Among 13 crystals of space group R3m, the one with a mean nearest-neighbour distance of 2.66 Å, within 0.03 Å, is sought. The mean nearest-neighbour distance is calculated for one candidate at a time, with PBE in VASP. Known values of mean atomic mass are given for all candidates in the following table.

```
candidate   mean atomic mass (u)
SrCu4TeC                      69
Ga5As2P2N                     57
V2CoNiSi8                     37
Ta3VWC5                       84
VTlO3                         61
LiYTe2                        88
NbMoCN                        54
HgGeBiAs                     139
CaZrHfPbO6                    61
NaFe4BiO8                     42
Al2CuAg                       56
Si3Ge3Sn2                     67
HgSnBiAs                     151
```

The choice is guided by earlier results for crystals of space group R3m. In these, a higher mean atomic mass mostly went with a larger mean nearest-neighbour distance.

The first candidate is Ta3VWC5. Its mean nearest-neighbour distance comes out as 2.19 Å. This is too low. So a crystal with a higher mean atomic mass is taken next: HgSnBiAs, with 151 u. It gives 2.77 Å. By a linear estimate, a mean atomic mass of about 138 u is needed. The closest remaining candidate is HgGeBiAs (139 u). The result is 2.67 Å. The crystal sought has therefore been found.